For NaTaSO2 (P4/mmm), the aim is to locate the biaxial strain in the (110) plane at which the mean nearest-neighbour distance equals 2.2149 Å within 0.0020 Å. The runs below were done with r2SCAN in VASP. For this question the available runs cover -2, -1, 0, +1 and +2 % only.

The search begins at 0 %, where the result is 2.2288 Å. So far the result is too high. It is known that stretching a crystal usually moves its atoms apart, so −1 % is the natural next step, and it gives 2.2163 Å. This result lies within the tolerance, and the search ends.